Finding the strain along [0001] under uniaxial stress at which GaIn5N6 (P3m1) reaches a target uniaxial stress

Question: at which strain along [0001] under uniaxial stress does the uniaxial stress of GaIn5N6 (P3m1) reach 1.04 GPa, within 0.20 GPa? Calculations with PET-MAD-S 1.6 in UPET 0.3.1 answer it. Runs are possible only at -1, -0.5, +0.5 and +1 %.

Starting at -0.5 %, the calculation returns -0.95 GPa.

The value so far is too low. Since more stretching needs more tensile stress, the next run uses +1 %. It gives 2.03 GPa.

A straight line through the last two runs reaches the target near +0.50 %. The nearest available setting is +0.5 %, which gives 1.02 GPa.

The value falls within the tolerance. No further run is needed.